Which of 10 crystals that contain tellurium reaches a Young's modulus of 86.57 GPa, within 2.00 GPa? To answer this, I computed the Young's modulus of one candidate at a time with Stillinger-Weber in LAMMPS. Earlier calculations provide the mean nearest-neighbour distance for each of the candidates. These values are collected in the table below.

```
candidate           mean nearest-neighbour distance (Å)
Cd2Hg2Te3S (Pm)                                   2.669
Cd3HgTe2S2 (Cm)                                   2.609
Cd4Hg2TeSe5 (P3m1)                                2.636
Zn2Cd3HgTe6 (Cm)                                  2.708
Zn4TeSe2S (Ama2)                                  2.442
Zn5CdTe3Se3 (P31m)                                2.522
Hg6TeS5 (P3m1)                                    2.554
Hg4TeSe3 (Cm)                                     2.654
Zn5TeSe2S2 (R3m)                                  2.423
Hg5Te2Se2S (R3m)                                  2.648
```

For crystals that contain tellurium, previous results indicate that the Young's modulus is mostly lower when the mean nearest-neighbour distance is larger. This guided my selection.

I started the search with Hg5Te2Se2S, whose Young's modulus came out as 44.25 GPa.

That is too low. Moving to a smaller mean nearest-neighbour distance, I calculated Zn5TeSe2S2, whose mean nearest-neighbour distance is 2.423 Å, and found 91.20 GPa.

A linear estimate from the last two results places the target near a mean nearest-neighbour distance of 2.445 Å. The nearest remaining candidate is Zn4TeSe2S, with 2.442 Å, which gave 86.65 GPa.

This matches the target of 86.57 GPa within the tolerance, so the search ended here after three runs.